We have 13 point defects in crystals that contain germanium, and we want to find one with a maximum gap near the Fermi level of 2.18 eV, within 0.09 eV. The maximum gap near the Fermi level is calculated with PBE in VASP 6.6.1, one candidate at a time. Earlier calculations give us the distance to the site's neighbours of every candidate. These values are collected in the following table.

\begin{tabular}{lrrr}
\hline
candidate & crystal structure & defect & mean distance to neighbours (Å) \\
\hline
SiGe3O8 & P2/m & 8.33\% Al & 1.9032 \\
Si2GeO6 & C2 & 16.7\% N & 1.7773 \\
Zr2TiGeO8 & Pmmm & 16.7\% La & 2.3236 \\
Si2GeN4 & Cc & Al-doped, cell of 28 atoms & 1.8573 \\
SiGe & zinc blende & Sb-doped, cell of 32 atoms & 2.6052 \\
Sc2GeTe4 & I-4m2 & 10\% Pb & 3.1813 \\
Si5GeN8 & Pm & 6.25\% O & 1.8861 \\
Ge2SiN4 & I-42d & In-doped, cell of 28 atoms & 2.0895 \\
Ge2PBr & – & I-doped, sheet, cell of 32 atoms & 2.8811 \\
Si7Ge3 & C2 & Sn-doped, cell of 30 atoms & 2.5692 \\
Mg4GeSnO8 & P3m1 & Zn-doped, cell of 28 atoms & 2.2591 \\
SiGe5N8 & I-4 & 20\% Ga & 1.8954 \\
Hf2SiGeO8 & I-4 & Nb-doped, cell of 24 atoms & 2.1850 \\
\hline
\end{tabular}

Earlier results for point defects in crystals that contain germanium show that those with a larger distance to the site's neighbours mostly have a smaller maximum gap near the Fermi level. We can use this to guide our choice among the candidates.

We begin the search with I-doped Ge2PBr. The result is 1.14 eV.

Too low, so next comes Zr2TiGeO8 with 16.7% La with a smaller distance to the site's neighbours of 2.3236 Å, giving 1.74 eV.

From a straight line through the two most recent results, we aim for a distance to the site's neighbours of about 1.9148 Å. The nearest candidate left is SiGe3O8 with 8.33% Al, at 1.9032 Å, and the calculation gives 2.13 eV.

This matches the target of 2.18 eV, so this crystal is the one we were looking for. The search took three runs.